Using the unnamed code with r2SCAN+rVV10, we determined which biaxial strain in the plane normal to [001] brings the volume per atom of MoS2 (2H-MoS2 type) to 16.87 Å³, allowing a deviation of 0.09 Å³. Runs are available at -4.47, -3.15, -1.01, -0.24, 0 and +2 % and at no other settings.

A calculation at 0 % gives a value of 18.08 Å³. Given that stretching a crystal usually gives it more volume, and that the value found so far is too high, the search continues at -1.01 %. The result there is 17.79 Å³. The last two values, joined by a straight line, point to about -4.21 %. Since -4.47 % is the closest available setting, it was used next and gives 16.83 Å³. With the target of 16.87 Å³ now matched within the tolerance, the search ends after three runs.